The question here is at which biaxial strain in the (11-20) plane the mean nearest-neighbour distance of Sc2AlGa3PN5 (P3) reaches 1.999 Å, within 0.001 Å. We answer it with MACE-MPA-0+D3(BJ) calculations in MACE. The settings we can run are 0, +1.5, +3 and +4.5 %, and those are the only ones available to us.

A first run at 0 % gives 1.985 Å. Here the physics tells us where to go: stretching a crystal usually moves its atoms apart. Our value is too low, so we step to +1.5 % and get 1.993 Å.

A straight line through the last two runs reaches the target at about +2.6 %. The nearest setting we can use is +3 %, and it gives 2.000 Å. That falls within the tolerance, so we are done.